Target: minimum optical phonon frequency of CO2 (rutile) equal to 126 cm⁻¹ ± 3 cm⁻¹, varying the pressure. Method: HSE06+D3, run in VASP. The set of permitted settings is restricted to 0, 1.5, 3 and 6 GPa.

The first run, at 0 GPa, gives 88 cm⁻¹.

With 3 GPa, the next run gives 126 cm⁻¹. This setting was chosen because the first run, made at the outermost available setting, gave a value below the target, which leaves settings on one side only.

The deviation from 126 cm⁻¹ is within the tolerance. The search is complete after two runs.